Calculations with r2SCAN+rVV10, performed in VASP, are used to determine the share of Te replaced by Si at which Sb2Te3 (R-3m) attains a lattice parameter a of 4.198 Å, within 0.010 Å. No settings other than 0, 4.76, 8.33 and 16.67 % are accessible to calculation.

The search begins at 4.76 %, where the result is 4.259 Å.

With the value too high and the trend unknown, the next run is placed at 0 %, giving 4.289 Å.

A straight line through the last two runs reaches the target at about 14.4 %. The nearest available setting, 16.67 %, gives 4.155 Å.

Drawing a straight line through the two latest results gives about 11.3 % for the target. The run is made at 8.33 %, the nearest available setting, and yields 4.223 Å.

The target value, 4.198 Å, falls between the results for 8.33 % and 16.67 %, which are neighbouring settings. Neither result lies within the tolerance, and the search therefore found no suitable setting. The setting 8.33 % comes closest, with 4.223 Å, and a linear estimate places the target near 11.4 %.